## Formation energy of crystals that contain mercury: search for a set value

Question: which of the 11 crystals that contain mercury has a formation energy of -0.204 eV/atom, within 0.030 eV/atom? The formation energy is calculated with PET-MAD-S 1.6+D3(BJ) in UPET, one candidate at a time. Known in advance, the mean atomic mass of every candidate:

```
candidate   structure  mean atomic mass (u)
MgCdHgS3         P3m1                  72.2
CdHgSeS          P3m1                 106.0
ZnHg3SeS3          Pm                 105.3
HgH4C3NF2         P-1                  26.6
Zn4HgSe2S3        R3m                  71.6
Hg4Te3Se          R3m                 158.0
MgHgI4         P2_1/m                 122.1
ZnHgBiI          P3m1                 150.5
ZnHgSeS           R3m                  94.3
Cd2HgTe2Se       Imm2                 126.6
Zn2HgTe2Se       Imm2                 110.9
```

The choice is guided by earlier results for crystals that contain mercury, in which those with a higher mean atomic mass mostly also have a higher formation energy. The first candidate is Cd2HgTe2Se. Its formation energy: -0.459 eV/atom. Since the last result is too low, the next candidate has a higher mean atomic mass: Hg4Te3Se, at 158.0 u, giving -0.194 eV/atom. This crystal is the one sought, and the search ends.